## Control of the volume per atom of La2LuAl3O9 (Cmmm) by pressure

We sought the pressure at which the volume per atom of La2LuAl3O9 (Cmmm) reaches 10.71 Å³, within 0.02 Å³, using PBE calculations in VASP. The accessible settings are restricted to 0, 1.5, 3 and 6 GPa.

The starting point was 6 GPa, which gave 10.43 Å³. So far the result is too low. It is known that pressure lowers the volume per atom. The search therefore moves to 1.5 GPa. There the value is 10.66 Å³. A linear estimate from the last two runs places the target near 0.5 GPa. We used the nearest available setting, 0 GPa, and obtained 10.74 Å³. No available setting meets the tolerance. The results for 0 GPa and 1.5 GPa, two adjacent settings, lie on either side of 10.71 Å³. The better of these is 0 GPa, giving 10.74 Å³. Interpolating linearly between them, the target would be reached at about 0.6 GPa.